I want to find the pressure at which the lattice parameter a of Y2TaNbO8 (C222) reaches 5.6507 Å, within 0.0050 Å, using CHGNet 0.3.0 calculations in the chgnet package. The settings open to me are 0, 1.5, 3 and 6 GPa, and nothing else.

At 0 GPa the result is 5.6890 Å.

The current value is too high, and pressure usually shortens the lattice parameters. That points me to 1.5 GPa, which came out at 5.6753 Å.

Drawing a straight line through the last two points puts the target near 4.2 GPa. At 3 GPa, the nearest available, the result is 5.6613 Å.

The last step went the right way but not far enough, so I went further, to 6 GPa. It gives 5.6382 Å.

I found no setting that works. Between the adjacent settings 3 GPa and 6 GPa the result passes through 5.6507 Å, but neither run is within tolerance. The nearer one is 3 GPa at 5.6613 Å. Drawing a straight line between the two results, I would expect the target at roughly 4.4 GPa.